Finding a crystal with a given longitudinal speed of sound among crystals of three elements

The question is which of 8 crystals of three elements has a longitudinal speed of sound of 6.53 km/s within 0.10 km/s. To answer it, we calculate the longitudinal speed of sound with PBEsol in Quantum ESPRESSO, taking the candidates one by one.

Earlier calculations provide the volume per atom for each of the candidates, and we collect these values in the table that follows.

```
candidate,structure,volume per atom (Å³)
Ga3SbP2,I-4m2,22.642
NaMoO2,R-3m,10.181
SrCa2Sb2,P-3m1,35.036
BaSr2Cl6,P-6,25.639
BaCu2Se2,I4/mmm,20.616
HfSnC2,P-4m2,15.910
CdHg4Te5,I-4m2,34.719
Na4H3F,Pm-3m,13.360
```

For crystals of three elements, earlier results suggest that the volume per atom and the longitudinal speed of sound tend to move in opposite directions: a larger volume per atom mostly comes with a lower longitudinal speed of sound. This helps us choose among the candidates.

1. Beginning with BaCu2Se2, we find a longitudinal speed of sound of 3.83 km/s.
2. Since the value is too low, the search turns to a smaller volume per atom, choosing NaMoO2 (10.181 Å³). It gives 7.01 km/s.
3. If we draw a straight line through the last two results, the target falls at a volume per atom of roughly 11.756 Å³. The closest remaining candidate is Na4H3F, at 13.360 Å³, which yields 5.78 km/s.

At this point the search can go no further. The rule we have followed, together with what the calculations have shown, puts the volume per atom of the wanted crystal somewhere between 10.181 Å³ and 13.360 Å³, yet none of the remaining candidates lies there. Of everything computed in the three runs, the value for NaMoO2 came closest, at 7.01 km/s.